The minimum direct gap of MgZnSe2 (P3m1) as a function of biaxial strain in the (0001) plane

For MgZnSe2 (P3m1), the biaxial strain in the (0001) plane is sought at which the minimum direct gap equals 2.47 eV to within 0.01 eV. The calculations employ HSE06 and were run in VASP 6.6.1. The structures used here were relaxed beforehand with PBE. The available settings are limited to 0, +0.8, +1.6 and +2.4 %, and calculations at intermediate values are not possible.

The initial run was made at 0 % and produced 2.62 eV. The first run used the setting at one end of the range, and its value came out too high. That leaves only the settings on one side, so +0.8 % is tried next. It gives 2.58 eV. A linear estimate from the last two results places the target at about +3.00 %. The run was made at +2.4 %, the closest setting available, and yielded 2.37 eV. A straight line through the last two runs reaches the target at about +1.64 %. The nearest available setting is +1.6 %, which gave 2.47 eV. This value agrees with the target of 2.47 eV within the tolerance, and the search ends here.